The question is: what biaxial strain in its plane brings the band gap of PtSn2Se5S (single layer) to 1.038 eV, to within 0.010 eV? The calculations use PBEsol in GPAW. The available settings are 0, +1.5, +3 and +4.5 %. Values between them cannot be run.

We start at 0 %. The result is 0.955 eV. The result of the first run, made at the edge of the range of settings, was below the target. This leaves settings on one side only. Of these, +3 % is run next, with the result 1.128 eV.

A linear estimate from the last two runs puts the target near +1.4 %. We use the closest available setting, +1.5 %. It gives 1.036 eV. This result is within the tolerance, and the search ends after three runs.